This section determines, by PBE calculations in the unnamed code, the biaxial strain in the (001) plane that brings the maximum zone-centre phonon frequency without LO shift of Al2Mo (P4/mmm) to 359.49 cm⁻¹ within 2.00 cm⁻¹. Only the settings -1.5, -0.75, 0, +0.75 and +1.5 % can be computed.

At 0 % the calculation yields 370.36 cm⁻¹.

Since the result lies above the target and one run fixes no direction, a further run is made at -0.75 %. It yields 379.94 cm⁻¹.

Assuming a straight line through the last two results, the target lies near +0.85 %. The run is made at the closest available setting, +0.75 %, and gives 360.69 cm⁻¹.

The result lies within the tolerance, so the search ends here.